The aim of this search is to find which of 11 crystals of two elements has a maximum instantaneous d-shell moment of 1.76 μB, within 0.10 μB. The maximum instantaneous d-shell moment is calculated for one candidate at a time with PBEsol+DMFT in w2dynamics. Before the present calculations, PBEsol had been used to relax the crystal structures. The DMFT results are for the paramagnetic state at 600 K.

Earlier calculations give the following values of the maximum lasting d-shell moment for the candidates.

```
candidate,structure,max. lasting moment of a d shell (μB)
Co3Rh,Cu3Au type,0.74
CoW,R-3m,0.35
CoPb,P6/mmm,0.29
VAu4,C2/m,2.63
Fe3Ge,Fm-3m,2.35
MnNi,CsCl type,3.54
CrCu5,Cmmm,4.01
Mn4Pt5,I4/mmm,3.80
FePt3,P4/mmm,2.87
Co5Ni4,I4/mmm,0.94
MnAg3,P4/mmm,3.85
```

Within crystals of two elements, earlier results suggest that the maximum instantaneous d-shell moment is mostly larger where the maximum lasting d-shell moment is larger. The candidates are chosen with this in mind. The search started from CoW, for which the calculated maximum instantaneous d-shell moment is 1.51 μB. The last result is too low, so a crystal with a larger maximum lasting d-shell moment was taken next: Co3Rh, with a maximum lasting d-shell moment of 0.74 μB. It gave 1.64 μB. Joining the last two results by a straight line gives a maximum lasting d-shell moment of about 1.10 μB for the target. Among those left, Co5Ni4 (0.94 μB) is nearest, and its result was 1.65 μB. The result lies below the target. Accordingly, VAu4 was selected, whose maximum lasting d-shell moment of 2.63 μB is larger. Its calculation yielded 3.00 μB. As the value is too high, the search moved to a smaller maximum lasting d-shell moment, taking Fe3Ge (2.35 μB). The outcome was 2.61 μB. The search has concluded without a match. On the basis of the results so far and the rule that guided the search, the wanted crystal should have a maximum lasting d-shell moment between 0.94 μB and 2.35 μB, but none of the untried candidates falls in that interval. The closest result was that of Co5Ni4, at 1.65 μB.